**H2C4SN (P2_1/c): adjusting pressure to reach a given volume per atom**

Target: a volume per atom of 9.666 Å³ for H2C4SN (P2_1/c), to within 0.100 Å³, by varying the pressure. Calculations were done with r2SCAN+D3(BJ) in the unnamed code. The settings open to us are limited to 0, 1.5, 3, 4.5 and 6 GPa.

At 0 GPa the result is 11.494 Å³.

The current value is too high. As pressure lowers the volume per atom, 3 GPa is the sensible next step, and it gives 10.021 Å³.

That step went the right way but not far enough, so we moved on to 4.5 GPa, which gives 9.633 Å³.

That meets the tolerance, and the search finishes after three runs.

Interpolated between the runs, 4.37 GPa would give 9.666 Å³ exactly.